## Crystals of space group I-42m that contain sulfur selected by lattice parameter a

This section identifies which of 10 crystals of space group I-42m that contain sulfur has a lattice parameter a of 5.648 Å, within 0.030 Å. The lattice parameter a is calculated for one candidate at a time with HSE06 in VASP.

The candidates and their previously known mean atomic mass are as follows.

| candidate | mean atomic mass (u) |
|---|---|
| Al4CSN2 | 23 |
| Cu2HgSnS4 | 72 |
| GaCd2AgS4 | 66 |
| CdAu2SnS4 | 94 |
| Zn2GaCuS4 | 49 |
| GaCd2AuS4 | 77 |
| Be2GaCuS4 | 35 |
| GaCd2CuS4 | 61 |
| MgZn2CdS4 | 49 |
| Zn2AlAgS4 | 49 |

For crystals of space group I-42m that contain sulfur, previous results show a larger lattice parameter a in most cases where the mean atomic mass is higher. This relation directs the search.

MgZn2CdS4 is taken first and gives 5.575 Å.

The value lies below the target. The search therefore moves to GaCd2CuS4, with a higher mean atomic mass of 61 u, and obtains 5.610 Å.

Joining the two latest results by a straight line gives a mean atomic mass of roughly 74 u for the target. Among those left, Cu2HgSnS4 (72 u) is nearest, and its result is 5.613 Å.

Since the result is too low, GaCd2AuS4 is chosen next for its higher mean atomic mass (77 u). Its calculation yields 5.775 Å.

The search ended without a match. The results so far and the rule that guided the search place the wanted crystal at a mean atomic mass between 72 u and 77 u, but none of the untried candidates lies in that range. The closest result was that of Cu2HgSnS4, at 5.613 Å.